**On the biaxial strain in the (10-10) plane required for a prescribed density of VMoCl6 (P-31m)**

At which biaxial strain in the (10-10) plane does the density of VMoCl6 (P-31m) attain 3.185 g/cm³, within a tolerance of 0.009 g/cm³? This question is addressed by rVV10 calculations in the unnamed code. Calculations could be carried out only at -2, -1, 0, +1 and +2 %.

At 0 %, the first result is 3.166 g/cm³.

The current value is too low. As stretching a crystal usually lowers its density, the appropriate next setting is -1 %, for which the calculation returned 3.213 g/cm³. No available setting meets the target of 3.185 g/cm³ within the tolerance. The adjacent settings -1 % and 0 % bracket it, and the nearer result is that of 0 %, namely 3.166 g/cm³. A straight line between the two results would reach the target near -0.4 %.